### Tuning the uniaxial stress of K3TaNb2O9 (Cmmm) through the strain along [010] under uniaxial stress

The aim is to find the strain along [010] under uniaxial stress at which K3TaNb2O9 (Cmmm) has a uniaxial stress of -1.382 GPa, to within 0.300 GPa. Each run uses PBEsol in VASP 6.6.1. The accessible settings are limited to -1, -0.5, +0.5 and +1 %.

Starting at +0.5 %, the calculation returns 1.370 GPa.

The value so far is too high. Since more stretching needs more tensile stress, the next setting is -0.5 %. It gives -1.376 GPa.

With the target at -1.382 GPa, the result falls within the tolerance. The search therefore stops.